Setting the ionisation energy of In2AsP (I-42d) by varying the thickness of a film with (110) faces

At what thickness of a film with (110) faces does the ionisation energy of In2AsP (I-42d) reach 5.06 eV, to within 0.01 eV? We answer this with PBE calculations in the unnamed plane-wave code. Since calculations could be done at 4.3, 8.6, 12.9 and 17.2 Å only, the question must be answered among these values.

The search opens with a run at 4.3 Å, which gives 5.25 eV. The first run used a setting at the end of the available range, and its result was too high. Only settings on one side therefore remain, and the next to try is 12.9 Å, which gives 5.01 eV. Between 4.3 Å and 12.9 Å the result must cross the target. At 8.6 Å, within that interval, we obtain 5.07 eV. This is within the tolerance, so the search ends here.

The runs described above are listed below in the order in which they were carried out.

| thickness (Å) | ionisation energy (eV) |
|---|---|
| 4.3 | 5.25 |
| 12.9 | 5.01 |
| 8.6 | 5.07 |